Adjusting strain along [0001] under uniaxial stress to reach a chosen transverse strain in HfSe2 (CdI2 type)

At which strain along [0001] under uniaxial stress does the transverse strain of HfSe2 (CdI2 type) come to −0.052 %, within 0.020 %? Calculations with PET-OMat-S+D3(BJ), run in UPET, are used to settle this. The available settings are -2, -1, +1 and +2 %, and runs at any other setting are not possible.

The first run, at −1 %, gives 0.088 %. It is known that a crystal that is stretched in one direction usually shrinks across it. With the value so far too high, the workflow continues on the side this indicates and calculates +2 %, which yields −0.114 %.

A linear estimate based on the last two runs gives about +1.1 %, and the run at the nearest available setting, +1 %, results in −0.063 %. With this, the target of −0.052 % is met within the tolerance, and no further runs are needed.